Our aim was to tune the strain along [001] under uniaxial stress until the transverse strain of TiRh (P4/mmm) came within 0.1 % of −1.1 %. All runs were done in VASP 6.6.1 with TM. The calculations could be done at -3, -1.5, +1.5 and +3 % only.

The run at −3 % comes out at 1.3 %.
Our current value is too high. From physics we expect that a crystal that is stretched in one direction usually shrinks across it. Following that, we chose −1.5 %, and it gave 0.6 %.
Drawing a straight line through the last two results puts the target near +2.1 %, so we ran the closest available setting, +1.5 %, and got −0.6 %.
A linear estimate based on the last two runs gives about +2.8 %. We ran +3 %, as close to that as possible, and obtained −1.1 %.
That is within the tolerance, so the search stops here.